Our goal was an in-plane stress of 2.70 GPa, within 0.50 GPa, for CoNi2PtSi4 (P2_1/m). The question was which biaxial strain in the (001) plane gave this, and we found out by calculation with PBE in VASP. We could only run calculations at -1.6, -0.8, +0.8 and +1.6 %, so we limited the search to these settings.

Our first run was at -0.8 %. It gave -2.51 GPa.

We were too low at this stage. Since more stretching needs more tensile stress, we moved to +0.8 %, on the side that should correct this. That run gave 2.37 GPa.

That result fell within the tolerance of the target, and we ended the search after two runs.